To find the strain along [010] under uniaxial stress that gives TaNbP2 (Imm2) a transverse strain of -0.12 % (within 0.03 %), I ran a series of MACE-MPA-0 calculations in MACE. Only the following settings can be run: -1, -0.5, +0.5 and +1 %.

Starting at -0.5 %, the calculation gives 0.14 %. Here it helps to recall that a crystal that is stretched in one direction usually shrinks across it. The value is currently too high, so the next run uses +1 % and gives -0.26 %. A straight line through the last two runs reaches the target at about +0.47 %. The nearest available setting is +0.5 %, which gives -0.13 %. This result is close enough to -0.12 %, and the search ends after three runs.

The full list of runs, in the order they were carried out, is below.

| strain (%) | transverse strain (%) |
|---|---|
| -0.5 | 0.14 |
| 1 | -0.26 |
| 0.5 | -0.13 |